At which strain along [1-100] under uniaxial stress does the density of Si2Sn3Pb3 (P3m1) come to 6.125 g/cm³, within a tolerance of 0.004 g/cm³? This is established through calculations with PBE using VASP. Results can be obtained at -1, 0, +1 and +2 %, and at no other settings.

At -1 %, the first run produces a value of 6.216 g/cm³. The result so far is too high. The relation that stretching a crystal usually lowers its density determines the side on which the search continues, and the calculation at 0 % yields 6.185 g/cm³. A linear estimate based on the last two results places the target near +1.9 %. The run is therefore made at +2 %, the closest available setting, and yields 6.127 g/cm³. This agrees with the target within the tolerance, so no further calculation is required.